# Which strain along [001] under uniaxial stress gives Si2GeO6 (C2) the wanted transverse strain

The aim is the strain along [001] under uniaxial stress at which the transverse strain of Si2GeO6 (C2) comes to 0.17 %, within 0.04 %. The runs use MACE-MPA-0 in MACE 0.3.16. The accessible settings are limited to -1.6, -0.8, +0.8 and +1.6 %.

The first run, at +0.8 %, gives −0.17 %. It is known that a crystal that is stretched in one direction usually shrinks across it. The value so far is too low, so the search continues with −0.8 %, which yields 0.19 %. That result meets the target of 0.17 % within the tolerance. The search stops after two runs. Exactly 0.17 % would follow at about −0.711 %, by interpolation between the runs.